Biaxial strain in the (001) plane and the maximum zone-centre phonon frequency without LO shift of Li2O (antifluorite)

At which biaxial strain in the (001) plane does the maximum zone-centre phonon frequency without LO shift of Li2O (antifluorite) reach 569.69 cm⁻¹, within 3.00 cm⁻¹? We answer this with PBEsol calculations in ABINIT. Only the settings -3, -2, -1 and 0 % are available for runs.

The search begins at −1 %, with a result of 554.06 cm⁻¹. Too low, but one run alone gives no direction. A second run at −2 % gives 571.11 cm⁻¹.

That is close enough to the target of 569.69 cm⁻¹, and no further runs are needed. The runs suggest, by interpolation, that exactly 569.69 cm⁻¹ lies at about −1.92 %.